### Selecting from crystals of space group Pm by minimum direct gap

The aim is to find which of 13 crystals of space group Pm has a minimum direct gap of 2.29 eV, within 0.10 eV. The minimum direct gap is calculated for one candidate at a time with LDA in Quantum ESPRESSO 7.5. All structures had previously been relaxed with PBEsol.

The mean atomic mass is already known for every candidate and is listed below.

| candidate | mean atomic mass (u) |
|---|---|
| Mg3Zn5O8 | 33.0 |
| Cs2PNO6 | 40.7 |
| Cd4Te3Se | 113.9 |
| MgSc2Ga2CdO8 | 35.3 |
| NaLaZn2Cd2P4 | 64.1 |
| AlGaIn2N4 | 47.8 |
| Ga6SbAsP4 | 61.6 |
| BaSnC2S2N2Cl2 | 44.3 |
| Si2GeSnO8 | 31.3 |
| Al4Ga4SbP7 | 45.3 |
| AlGa2InAs4 | 72.6 |
| BaPbC2S2N2Cl2 | 53.2 |
| ZrWO5 | 50.7 |

The candidates are crystals of space group Pm. For such crystals of space group Pm, earlier results link a higher mean atomic mass with a smaller minimum direct gap in most cases. The choice relies on this link. Starting with Al4Ga4SbP7, the result is 0.45 eV. Since the value is below the target, a crystal with a lower mean atomic mass is chosen next. This is Si2GeSnO8 (31.3 u), which gives 2.28 eV. This is within the tolerance. The search ends after two runs with this crystal.